To find the biaxial strain in the (100) plane for which the mean nearest-neighbour distance of Cu2GeTe3 (Imm2) equals 2.5810 Å within 0.0010 Å, we run a series of PET-OMat-S calculations in UPET 0.3.1. Runs can be carried out at -2, -1, 0, +1 and +2 % but not in between or beyond these settings.

A first calculation at +2 % yields 2.6054 Å.
It is well established that stretching a crystal usually moves its atoms apart. With the current value too high, the sensible next choice is 0 %, and it yields 2.5903 Å.
A linear estimate from the last two results puts the target near -1.2 %. We therefore run at -1 %, the closest available setting, and obtain 2.5833 Å.
Going the right way, but not yet far enough, we take the next run at -2 % and obtain 2.5768 Å.
This search finds no suitable setting. The closest result is 2.5833 Å, from -1 %, and it belongs to the neighbouring pair -2 % and -1 %, whose results lie on either side of the target of 2.5810 Å without either being within the tolerance. A straight line between them reaches the target at roughly -1.4 %.

The runs discussed so far are gathered below, listed in the sequence in which they were done.

```
strain (%)  mean nearest-neighbour distance (Å)
2                                        2.6054
0                                        2.5903
-1                                       2.5833
-2                                       2.5768
```